Biaxial strain in the (001) plane needed for the target band gap of PHF2 (P2_12_12_1)

The task is to find the biaxial strain in the (001) plane giving PHF2 (P2_12_12_1) a band gap of 3.283 eV, to within 0.009 eV. Runs are done with r2SCAN+D3(BJ) in VASP. Runs are possible only at -2.25, -1.5, -0.75 and 0 %.

The first result, at 0 %, is 3.404 eV.

Result of the first run: too high, at the end of the range of settings. The search therefore continues on the one remaining side, with −0.75 %, which gives 3.342 eV.

The last two runs, joined by a straight line, point to about −1.46 %. The nearest setting available is −1.5 %, which gives 3.280 eV.

This is within tolerance of the target, so the search ends.